The task is to find, among 10 crystals that contain manganese, a crystal whose maximum atomic spin moment is 4.01 μB, to within 0.06 μB. Each candidate is calculated in turn with RPBE in VASP 6.6.1. The crystal structures were relaxed beforehand with PBEsol, a different method from the one used for these values. Each candidate's density of states near the Fermi level has been calculated before, and the values are summarised below.

| candidate | structure | DOS within 0.2 eV of the Fermi level (states/eV per atom) |
|---|---|---|
| MnP | Pnma | 0.54 |
| MnFe2Co | P4mm | 0.69 |
| TiMnRh2 | Heusler | 0.32 |
| Mn2NiCuSb2 | R3m | 0.37 |
| MnRh2Sn | Heusler | 0.47 |
| Mn2NiAgSb2 | R3m | 0.30 |
| LuMnRh2 | Heusler | 0.45 |
| Mn3Zn2Au | Cmmm | 0.80 |
| MnCo4Ni3 | P-4m2 | 1.08 |
| Mn2NiAuSb2 | R3m | 0.26 |

Among crystals that contain manganese, earlier results show a general pattern: where the density of states near the Fermi level is higher, the maximum atomic spin moment is mostly smaller. This helps guide the search.

1. First we calculate TiMnRh2 and obtain 3.75 μB.
2. Below the target: a lower density of states near the Fermi level is needed, and Mn2NiAuSb2, at 0.26 states/eV per atom, gives 4.02 μB.

With this result the search ends: this crystal is the one that was looked for.